### Looking through crystals with the rutile structure for a target value of volume per atom

Target: a volume per atom of 11.353 Å³, within 0.400 Å³, for one of 9 crystals with the rutile structure. Calculations are done one at a time with CHGNet 0.3.0 in the chgnet package. Candidates with their known mean atomic mass:

| candidate | mean atomic mass (u) |
|---|---|
| HfO2 | 70.16 |
| TiS2 | 37.33 |
| SiO2 | 20.03 |
| FeF2 | 31.28 |
| SnO2 | 50.24 |
| RuSe2 | 86.34 |
| PbO2 | 79.73 |
| GeO2 | 34.88 |
| PdF2 | 48.14 |

Among crystals with the rutile structure, a higher mean atomic mass mostly goes with a larger volume per atom, according to earlier results. The choice follows this.

For RuSe2, taken first, the volume per atom is 20.598 Å³. Since the value is too high, a crystal with a lower mean atomic mass is chosen next. This is GeO2, with 34.88 u, and it gives 9.740 Å³. The last two results, joined by a straight line, point to a mean atomic mass of about 42.52 u. Taking TiS2, at 37.33 u, gives 19.448 Å³. Stopping here. Between 34.88 u and 37.33 u is where the mean atomic mass of the wanted crystal should be, judging by the results and the search rule, yet every remaining candidate falls outside that range. GeO2 came closest, with 9.740 Å³. The target was 11.353 Å³.